# Which of the films with (11-20) faces that contain phosphorus has the wanted electron affinity

Goal: an electron affinity of 2.88 eV, within 0.10 eV, among 14 films with (11-20) faces that contain phosphorus. The electron affinity comes from PBE calculations in GPAW, one candidate at a time.

Earlier calculations already give the mean nearest-neighbour distance for every candidate. These values are collected in the following table.

```
candidate,crystal structure,film,mean nearest-neighbour distance (Å)
Li3LaSbP(11-20),P3m1,8.9 Å,2.63
Al2GaP3(11-20),P3m1,7.7 Å,2.36
BaAl2P2(11-20),P6_3/mmc,7.9 Å,2.49
SrCuP(11-20),P6_3/mmc,6.2 Å,2.53
Al3InP4(11-20),P3m1,7.9 Å,2.37
CaCuP(11-20),P6_3/mmc,6.1 Å,2.47
AlInAsP(11-20),R3m,4.1 Å,2.41
AlInSbP(11-20),R3m,10.8 Å,2.49
Al2AsP(11-20),R3m,6.0 Å,2.39
BaCd2P2(11-20),P-3m1,4.5 Å,2.69
BP(11-20),R-3m,8.1 Å,1.82
Al3AsP2(11-20),P3m1,5.9 Å,2.38
In3As2P(11-20),P3m1,8.6 Å,2.60
K4ZnP2(11-20),R-3m,8.5 Å,2.78
```

For films with (11-20) faces that contain phosphorus, earlier results suggest that a larger mean nearest-neighbour distance mostly goes with a smaller electron affinity, and the choice of candidates follows this.

First candidate: CaCuP(11-20), with an electron affinity of 3.65 eV. Since the value is too high, a larger mean nearest-neighbour distance is needed. BaCd2P2(11-20) has 2.69 Å and gives 2.92 eV. The search is complete after two runs, since this crystal is the one that was looked for.